**The lattice parameter a of GeSn (Imm2) as a function of share of Ge replaced by Si: locating a target value**

Our question concerns GeSn (Imm2): which share of Ge replaced by Si yields a lattice parameter a of 4.38 Å within 0.01 Å? We proceed by running PBE calculations in CP2K. Calculations are available only at 0, 25, 50, 75 and 100 %, so the answer has to be one of these settings.

We begin at 0 % and obtain 4.41 Å. The first run used a setting at the end of the available range, and its result was too high. Only settings on one side therefore remain, and the next to try is 50 %, which gives 4.35 Å. Fitting a straight line to the last two runs puts the target at about 25 %. We take 25 %, as close as we can get, and find 4.38 Å. This is within the tolerance, so the search ends here.